Here, 12 crystals that contain yttrium are candidates. One of them should have an effective hole mass of 1.39 mₑ, within 0.04 mₑ. The candidates are calculated one by one with PBE+D3(BJ), using GPAW 26.7.0. For each candidate, minimum direct gap has already been calculated. The results are given in the table.

\begin{tabular}{lr}
\hline
candidate & minimum direct gap (eV) \\
\hline
YBi2SbS6 (Cm) & 1.1 \\
YInSe2S (R3m) & 1.7 \\
YPbPI2 (P-6m2) & 0.9 \\
Y2TeSeO (R3m) & 1.0 \\
YAlO3 (P3m1) & 3.1 \\
Y2SeS2 (P-3m1) & 1.9 \\
Y2Bi2Te3Se3 (Cm) & 0.9 \\
YCl3 (C2/m) & 4.6 \\
LiYPCl (R3m) & 2.3 \\
YBiSe2S (R3m) & 1.2 \\
YScCl6 (R3) & 4.1 \\
KYTaBiO6 (P4mm) & 1.7 \\
\hline
\end{tabular}

Earlier results are available for crystals that contain yttrium. They show that those with a larger minimum direct gap mostly have a larger effective hole mass, and the candidates are chosen accordingly. First, Y2Bi2Te3Se3 is calculated. The result is 0.37 mₑ. This is too low. So a crystal with a larger minimum direct gap is taken next: YScCl6, with 4.1 eV. It gives 1.40 mₑ. This crystal meets the requirement. The search is finished after two runs.